The task: find one of 9 crystals of space group P2_1/m whose Debye temperature is 558.3 K, within 8.0 K. We calculate candidates one by one with PBEsol in VASP. For each candidate, earlier calculations provide the mean nearest-neighbour distance. We list these values below.

```
candidate  mean nearest-neighbour distance (Å)
Ba2BrClF2                                 2.83
Si2SnN4                                   1.77
HfTiSe4                                   2.61
Al2AsP                                    2.37
NaHO                                      1.42
ZrHfS4                                    2.54
MgZnCdO3                                  2.14
LuScO3                                    2.08
AgMo                                      2.63
```

Earlier data on crystals of space group P2_1/m show a trend. Those with a larger mean nearest-neighbour distance mostly have a lower Debye temperature. We let this trend guide the search.

The first candidate is Al2AsP. Its Debye temperature comes out as 421.6 K. This is too low. So we pick a crystal with a smaller mean nearest-neighbour distance: Si2SnN4, with 1.77 Å. It gives 559.8 K. This crystal meets the target. No further calculation is needed.